## Finding the strain along [010] under uniaxial stress at which Zn3CdTeSe3 (Cm) reaches a set density

The density of Zn3CdTeSe3 (Cm) should reach 5.58 g/cm³ within 0.01 g/cm³. The strain along [010] under uniaxial stress is varied to find the point. Method: PBEsol, program: VASP 6.6.1. The available settings are -3.6, -2.4, -1.2 and 0 %. No others can be run.

First setting 0 %. The value comes out as 5.55 g/cm³. Current value: too low. Since stretching a crystal usually lowers its density, the search moves toward −1.2 %. The run at −1.2 % gives 5.58 g/cm³. This is close enough. The search is complete after two runs.